The aim is to find which of 9 crystals that contain gallium has a transverse speed of sound of 2.2 km/s, within 0.1 km/s. The transverse speed of sound is calculated for one candidate at a time with MACE-MPA-0 in MACE 0.3.16.

Earlier calculations provide the mean nearest-neighbour distance of all candidates. They are collected in the table below.

| candidate | mean nearest-neighbour distance (Å) |
|---|---|
| Sc4Ga2Ge3O15 (Cc) | 1.871 |
| ScGa3O6 (P-3m1) | 1.980 |
| SrLaGa8 (C2/m) | 2.736 |
| Zn2GaAgS4 (Ama2) | 2.341 |
| Ga3SbP2 (P3m1) | 2.419 |
| AlGa2As2P (P3m1) | 2.427 |
| CrGaO3 (R3c) | 1.951 |
| Hf4AlGaPt2 (Pmmm) | 2.910 |
| HoGa3Cd2Co (P-4m2) | 2.712 |

The candidates are crystals that contain gallium. For such crystals that contain gallium, earlier results link a larger mean nearest-neighbour distance with a lower transverse speed of sound in most cases. The choice relies on this link.

The search starts with Hf4AlGaPt2, which gives 1.9 km/s. The value falls short of the target, so the search moves to a smaller mean nearest-neighbour distance. SrLaGa8, at 2.736 Å, gives 1.9 km/s. Below target. Next is HoGa3Cd2Co, chosen for its smaller mean nearest-neighbour distance (2.712 Å), with the result 2.2 km/s. This crystal is the one that was looked for, and the search ends here.